Band gap of SiGe2Sn (I-42d) as a function of thickness of a hydrogen-capped film with (110) faces

Question: at which thickness of a hydrogen-capped film with (110) faces does the band gap of SiGe2Sn (I-42d) reach 2.16 eV, within 0.07 eV? We answer this with GLLB-SC calculations in GPAW. All calculations start from structures relaxed with PBEsol. The list of possible settings is fixed: 4.1, 6.2, 8.2 and 10.3 Å. Runs at other settings are not possible.

Starting point: 4.1 Å. This gives 2.89 eV.

The opening run used one end of the settings. Its value is above what we want. Only the settings on one side can help now. With 6.2 Å, the result is 2.11 eV.

That is within the tolerance of the target. The search ends here.